### Tuning the band gap of La2O3 (P-3m1) by biaxial strain in the (0001) plane

At which biaxial strain in the (0001) plane does the band gap of La2O3 (P-3m1) reach 3.640 eV, within 0.010 eV? Calculations with PBEsol in CP2K answer this. Before these calculations, the structures were relaxed with r2SCAN. Calculations can be done at -1.6, -0.8, 0, +0.8 and +1.6 % and at no other setting.

The first value, obtained at 0 %, is 3.729 eV. With the value too high and the direction unknown after one run, the next run is at +1.6 %. It yields 3.560 eV. The last two runs, joined by a straight line, point to about +0.84 %. At +0.8 %, the nearest setting available, the result is 3.646 eV. This is within the tolerance, and the search ends.

The following table gives each of these runs in order of execution.

```
strain (%)  band gap (eV)
0                   3.729
1.6                 3.560
0.8                 3.646
```